Out of 14 crystals that contain gallium, we want the one with a Young's modulus of 257.3 GPa, give or take 8.0 GPa. Each candidate gets its own MACE-MPA-0 run in MACE.

First, the mean nearest-neighbour distance of each candidate. These come from earlier calculations.

```
candidate    structure  mean nearest-neighbour distance (Å)
GaBAsP             R3m                               2.1124
Al5Ga3As7P          Cm                               2.4537
Al4GaP5           Imm2                               2.3786
AlGa5N6             Cm                               1.9435
GaBO3             R-3c                               1.5144
Al6GaP7            R3m                               2.3770
Lu3GaO6             Cm                               2.0465
ZnAl3GaCdO8        P-1                               1.8920
Ca2LiGaO4       P4/mmm                               2.0645
GaIn3Sb3P           Pm                               2.6503
Al2Ga4As5N        P3m1                               2.3477
Al2GaInSb4          Pm                               2.7035
GaCd2AgS4        I-42m                               2.4144
Ga6Bi5Sb          Pmm2                               2.7336
```

Here is a useful trend. Among crystals that contain gallium, when the mean nearest-neighbour distance is larger, the Young's modulus is mostly lower. Earlier results show this. We follow it.

We start with Al4GaP5. Its Young's modulus comes out at 113.0 GPa. The value is too low, so we move to a smaller mean nearest-neighbour distance. We take GaBO3 (1.5144 Å) and get 251.2 GPa. Good. This is the crystal we wanted.